**A target minimum direct gap for BaAg2GeSe3S (Cm) and the biaxial strain in the (010) plane that yields it**

This search concerns BaAg2GeSe3S (Cm). We want its minimum direct gap to come to 1.008 eV, within 0.006 eV, by choosing the biaxial strain in the (010) plane. Each setting is calculated with r2SCAN in VASP. Settings in between cannot be run. The allowed settings are -1.5, -0.75, 0, +0.75 and +1.5 %.

The first run is at -1.5 %. It gives 0.948 eV. The first run sits at one end of the available settings. Its value is too low. Settings on one side remain to be tried. Next comes 0 %, with a result of 1.005 eV. The target of 1.008 eV is met at 0 %, with 1.005 eV. In total we made two runs.